### A wanted density for Ba2Cu2AsP (P-6m2) by adjusting the biaxial strain in the (10-10) plane

The question is which biaxial strain in the (10-10) plane gives Ba2Cu2AsP (P-6m2) a density of 5.806 g/cm³, with a tolerance of 0.020 g/cm³. r2SCAN calculations in VASP settle it. Only the settings -3, -1.5, 0, +1.5 and +3 % are available for calculation, and no values in between can be run.

The search begins at +1.5 %, with a result of 5.675 g/cm³.

It is known that stretching a crystal usually lowers its density. Because the current value is too low, the next run used 0 % and obtained 5.796 g/cm³. Since the result is within the tolerance, the search ends.